Which biaxial strain in the (100) plane brings the volume per atom of Hf2GeO6 (C2) to 22.305 Å³? We accept results within 0.070 Å³. Each run is done with SevenNet at the SevenNet-l3i5 level. The list of possible settings is fixed: 0, +1.2, +2.4 and +3.6 %. Runs at other settings are not possible.

Run 1 is at 0 % and gives 20.949 Å³.
The search stands at a value that is too low. It is known that stretching a crystal usually gives it more volume. Following that, the next setting is +2.4 %. It gives 22.272 Å³.
That is within the tolerance of the target. The search ends here.